This entry searches for the biaxial strain in the (001) plane at which the volume per atom of HfWO4 (Cmmm) is 12.068 Å³, allowing 0.008 Å³. PBE calculations in the unnamed code supply the values. For reference, the settings that can be run are -1.5, -1, -0.5 and 0 %. Values in between cannot be computed directly.

First run: at −1 %, the value is 12.116 Å³. The value so far is too high. Since stretching a crystal usually gives it more volume, the next run moves to −1.5 %, which gives 12.065 Å³. This meets the target of 12.068 Å³ within the tolerance, which ends the search. An interpolation between runs gives about −1.471 % for exactly 12.068 Å³.